Goal: the pressure that brings the mean nearest-neighbour distance of HgPbS2 (R-3m) to 2.6924 Å, within 0.0040 Å. Each run is a calculation with LDA in the unnamed plane-wave code. The calculations can be set up at 0, 2, 4, 6 and 8 GPa, and at no other settings.

The first run, at 6 GPa, gives 2.7101 Å. The value so far is too high. Since pressure usually brings the atoms closer together, the next run moves to 8 GPa, which gives 2.6939 Å. That is close enough to the target of 2.6924 Å, and the search stops after two runs.